The question here is which of 10 films that contain silicon has a density of states near the Fermi level of 0.13 states/eV per atom, within 0.01 states/eV per atom. The density of states near the Fermi level is calculated one candidate at a time with optB88-vdW in SIESTA. For each candidate, the mean nearest-neighbour distance is already known from previous calculations. The values are:

\begin{tabular}{lrrr}
\hline
candidate & crystal structure & film & mean nearest-neighbour distance (Å) \\
\hline
TiCuSi(001) & – & 9 Å, Si at the surface & 2.56 \\
Ni2SiGe(100) & Pmn2\_1 & 10.2 Å & 2.31 \\
CoSi2(111) & – & 9 Å, Si at the surface & 2.32 \\
Co3W2Si4(111) & – & 9 Å, W at the surface & 2.33 \\
Si3C(11-20) & P3m1 & 10.1 Å & 2.02 \\
Ni2PdIrSi4(010) & – & 12 Å, Ir at the surface & 2.33 \\
Fe2Co3Si4(111) & – & 9 Å, Fe at the surface & 2.29 \\
V2Co3Si4(111) & – & 9 Å, V at the surface & 2.31 \\
NiPdSi2(010) & – & 12 Å, Pd at the surface & 2.36 \\
Ni2PdPtSi4(010) & – & 12 Å, Pt at the surface & 2.35 \\
\hline
\end{tabular}

The choice of candidates is guided by earlier results for films that contain silicon, in which a larger mean nearest-neighbour distance mostly came with a higher density of states near the Fermi level.

A first calculation, for Ni2PdPtSi4(010), yields 0.47 states/eV per atom. This is too high, so a crystal with a smaller mean nearest-neighbour distance is next: Si3C(11-20), whose mean nearest-neighbour distance is 2.02 Å. It gives 0.13 states/eV per atom. Since this is within the tolerance of the target, no further crystals need to be examined.